Finding a crystal with a given density of states near the Fermi level among crystals that contain niobium

The question was which of 13 crystals that contain niobium reaches a density of states near the Fermi level of 0.459 states/eV per atom within 0.020 states/eV per atom, and we answered it by calculating one candidate at a time with PW91 in GPAW. For each candidate the volume per atom is already known from earlier calculations:

| candidate | volume per atom (Å³) |
|---|---|
| NbMnRu2 (Heusler) | 14.8 |
| NbMn2Al (Heusler) | 13.5 |
| NbWMo (P3m1) | 16.5 |
| TiNb2Si6 (C222) | 14.6 |
| NbC (rock salt) | 11.2 |
| TaNbW2 (F-43m) | 16.9 |
| TaNbGe2 (Pmm2) | 17.2 |
| Ti3NbSi4 (Pmmm) | 15.1 |
| TiNbC2 (P4/mmm) | 10.7 |
| NbC (P6_3/mmc) | 13.1 |
| Zr3NbC4 (Pm-3m) | 12.5 |
| NbSiC2 (P3m1) | 12.4 |
| TaNbC2 (P4/mmm) | 11.2 |

In earlier results for crystals that contain niobium, the density of states near the Fermi level was mostly higher where the volume per atom was larger. The search uses this as a guide.

1. The search began with NbMnRu2, with a result of 0.742 states/eV per atom.
2. Since the result is too high, we chose NbC (rock salt), whose volume per atom is smaller at 11.2 Å³, and obtained 0.373 states/eV per atom.
3. Joining the last two results by a straight line suggests a volume per atom of roughly 12.0 Å³. The closest remaining candidate is NbSiC2, at 12.4 Å³, which yields 0.382 states/eV per atom.
4. Too low, so a larger volume per atom was needed next. NbC (P6_3/mmc), with a volume per atom of 13.1 Å³, yields 0.460 states/eV per atom.

With this the target of 0.459 states/eV per atom is met within the tolerance, and this crystal is the answer.